Using LDA in VASP, we calculate the minimum direct gap of 14 films with (110) faces that contain nitrogen one by one until a value of 0.97 eV, within 0.10 eV, is found. Values of the mean nearest-neighbour distance are already available for all candidates from earlier calculations and are summarized in the following table.

\begin{tabular}{lrrr}
\hline
candidate & crystal structure & film & mean nearest-neighbour distance (Å) \\
\hline
Ga3B2N5(110) & – & 8 Å, B at the surface & 1.70 \\
Al2Ga3N5(110) & – & 8 Å, Al at the surface & 1.86 \\
LaLuN2(110) & P4/mmm & 5.0 Å & 2.25 \\
Si6PN5O3(110) & – & 14 Å, P at the surface & 1.69 \\
LiSi2N3(110) & Cmc2\_1 & 9.1 Å & 1.73 \\
Si6AsN5O3(110) & – & 14 Å, As at the surface & 1.70 \\
LuScAl2N4(110) & – & 8 Å, Lu at the surface & 2.04 \\
ScAl2GaN4(110) & – & 8 Å, Ga at the surface & 2.04 \\
ScInN2(110) & P4/mmm & 11.3 Å & 2.21 \\
Si6SbN5O3(110) & – & 14 Å, Sb at the surface & 1.72 \\
Si2N2O(110) & Cmc2\_1 & 9.3 Å & 1.65 \\
ScAlN2(110) & – & 8 Å, Sc at the surface & 2.05 \\
GaN(110) & zinc blende & 7.9 Å & 1.88 \\
YScAl2N4(110) & – & 8 Å, Y at the surface & 2.04 \\
\hline
\end{tabular}

Among films with (110) faces that contain nitrogen, a larger mean nearest-neighbour distance has mostly gone together with a smaller minimum direct gap in earlier results, and the choice of candidates is guided by this.

We start with LiSi2N3(110), which gives 3.75 eV. Since the result is too high, the next candidate should have a larger mean nearest-neighbour distance. We choose LaLuN2(110), with 2.25 Å, and obtain 0.15 eV. Since the result is too low, the next candidate should have a smaller mean nearest-neighbour distance. We choose ScAlN2(110), with 2.05 Å, and obtain 1.18 eV. Because this is too high, the search moves to ScInN2(110), a crystal with a larger mean nearest-neighbour distance of 2.21 Å. Its result is 0.69 eV. For the wanted crystal, the guiding rule and the computed results point to a mean nearest-neighbour distance in the range from 2.05 Å to 2.21 Å. None of the candidates not yet tried lies within that range, and so the search stops after the four runs. The nearest value we obtained was 1.18 eV, for ScAlN2(110).